Goal: find, among 8 films that contain zinc, one with a surface energy of 0.313 J/m² (±0.020 J/m²). Each candidate is calculated in turn with PBE in VASP 6.6.1. Each candidate's mean nearest-neighbour distance, from earlier calculations:

| candidate | crystal structure | film | mean nearest-neighbour distance (Å) |
|---|---|---|---|
| MgZnO2(110) | P4/mmm | 8.6 Å | 2.13 |
| Zn2Cd2HgS5(11-20) | R3m | 8.1 Å | 2.41 |
| ZnO(11-20) | wurtzite | 6.6 Å | 1.93 |
| Zn4HgTeSe4(100) | Imm2 | 4.2 Å | 2.45 |
| Zn4CdTe4S(100) | Imm2 | 6.5 Å | 2.53 |
| MgZn4SeS4(11-20) | R3m | 5.9 Å | 2.33 |
| Zn2SeS(010) | Pmc2_1 | 13.7 Å | 2.38 |
| ZnBi2O6(001) | P4_2/mnm | 14.9 Å | 2.09 |

Among films that contain zinc, those with a larger mean nearest-neighbour distance have mostly had a lower surface energy in earlier results. That guides which candidate to try. First up: ZnBi2O6(001), giving 1.412 J/m². Too high. A larger mean nearest-neighbour distance should help, so Zn4CdTe4S(100) (2.53 Å) comes next and yields 0.271 J/m². By a linear estimate the target needs a mean nearest-neighbour distance of about 2.51 Å. I ran Zn4HgTeSe4(100) (2.45 Å), the nearest remaining, and got 0.185 J/m². Zn4HgTeSe4(100) breaks the rule of thumb and moves away from the target. The mean nearest-neighbour distance isn't everything. As the value fell short of the target, Zn2SeS(010), whose mean nearest-neighbour distance is smaller at 2.38 Å, was calculated next and gave 0.304 J/m². So this one matches 0.313 J/m², and the search ends here.